The band gap across crystals of space group R-3: locating a target value

For 9 crystals of space group R-3, the band gap is computed candidate by candidate with HSEsol in the unnamed plane-wave code until one reaches 5.86 eV within 0.10 eV. Input structures were relaxed with PBEsol in a separate step. For guidance, the already known mean atomic mass of the candidates is tabulated below.

| candidate | mean atomic mass (u) |
|---|---|
| Al2O3 | 20.39 |
| TiZnO3 | 32.25 |
| Ba2TaBiO6 | 76.06 |
| CaTiO3 | 27.19 |
| Sc2O3 | 27.58 |
| In2O3 | 55.53 |
| ScGa3O6 | 35.01 |
| Ga2O3 | 37.49 |
| CdTiO3 | 41.65 |

Previous results for crystals of space group R-3 establish a tendency for the band gap to be smaller where the mean atomic mass is higher. The search makes use of this. For Ga2O3, the first candidate, the calculated band gap is 4.44 eV. The value falls short of the target. Al2O3, whose mean atomic mass is lower at 20.39 u, is calculated next. It gives 7.69 eV. Assuming a straight line through the last two results, the target lies at a mean atomic mass of about 30.02 u. TiZnO3 (32.25 u) is closest and yields 4.73 eV. From a linear fit to the last two results, the target corresponds to a mean atomic mass near 27.72 u. Sc2O3, at 27.58 u, is calculated next: 5.90 eV. With this result, the crystal matching the target of 5.86 eV is found.